The task is to find the pressure at which SrTiO3 (P4mm) has a volume per atom of 12.079 Å³, within 0.020 Å³, using MACE-MPA-0 calculations in MACE 0.3.16. Runs are possible at 0, 1.5, 3 and 6 GPa, and at no other settings.

The search opens at 0 GPa, with a result of 12.345 Å³. The result so far is too high, and physics points the way: pressure lowers the volume per atom. Moving accordingly to 1.5 GPa gives 12.212 Å³.

The last two points, joined by a straight line, suggest about 3.0 GPa. Taking the nearest setting, 3 GPa, the result is 12.090 Å³. With that, the target of 12.079 Å³ is met within the tolerance after three runs.

All the runs mentioned so far appear in the table below, listed in the order in which they were made.

| pressure (GPa) | volume per atom (Å³) |
|---|---|
| 0 | 12.345 |
| 1.5 | 12.212 |
| 3 | 12.090 |